At what strain along [001] under uniaxial stress does AlNi (CsCl type) reach a mean nearest-neighbour distance of 2.5102 Å, to within 0.0004 Å? I run PBE calculations in CP2K to answer that. I can run the calculations at 0, +1.2, +2.4 and +3.6 % and at no other settings.

The first run, at 0 %, gives 2.5045 Å. At this point the result is too low, and stretching a crystal usually moves its atoms apart. That points to +2.4 %, and the run there gives 2.5100 Å. It falls within the tolerance, which ends the search after two runs.